The aim of this search is to find which of 11 crystals of space group R-3c has a density of 9.37 g/cm³, within 0.20 g/cm³. The density is calculated with PBE in CP2K for one candidate at a time.

The known values of the mean atomic mass for the candidates are collected in the following table.

```
candidate  mean atomic mass (u)
Al                         27.0
Ag3BO3                     54.6
LiOsO3                     49.0
Hf3O                      137.9
HgGeO3                     64.2
Sc2O3                      27.6
Rh2O3                      50.8
AlInO3                     38.0
Ga2O3                      37.5
Al5Ni                      32.3
LuYO3                      62.4
```

Earlier results suggest a useful rule for crystals of space group R-3c: where the mean atomic mass is higher, the density is mostly higher as well. The search followed this rule in choosing candidates.

As a starting point, LiOsO3 is calculated, giving a density of 8.15 g/cm³.

With the result too low, HgGeO3 is chosen next for its higher mean atomic mass of 64.2 u. It gives 9.33 g/cm³.

The result agrees with the target of 9.37 g/cm³ within the tolerance, and the search among the crystals ends here.